Calculations with PBE in VASP are used to find a suitable thickness of a film with (110) faces for SiSe2 (I-42d). The target is a minimum direct gap of 1.951 eV. The tolerance is 0.007 eV. Runs are possible only at the following settings: 6, 8, 10 and 12.1 Å.

The first run is at 8 Å. It gives 1.883 eV.
Since the value is too low, the setting has to change. Which way to change it is unknown after one run. The run at 6 Å gives 1.847 eV.
The direction was wrong. A run at 10 Å, on the opposite side, follows. The result is 1.950 eV.
This meets the tolerance. The workflow ends the search.